Biaxial strain in the (0001) plane and the strain normal to the plane of ScInN2 (R3m): locating a target value

We want the strain normal to the plane of ScInN2 (R3m) to be 1.3 %, within 0.1 %. The question is which biaxial strain in the (0001) plane gives this. Calculations with PBEsol in Quantum ESPRESSO answer it. Only the following settings can be computed: -1.6, -0.8, +0.8 and +1.6 %.

The first setting is +0.8 %. The value there is -0.6 %. We have a value that is too low. It is known that a crystal that is stretched in a plane usually gets thinner across it. This points to -0.8 % as the next setting. That run gives 0.6 %. Fit a straight line to the last two points. The target falls at about -1.73 %. So the next run is at -1.6 %. It gives 1.3 %. The result lies within the tolerance. We are done after three runs.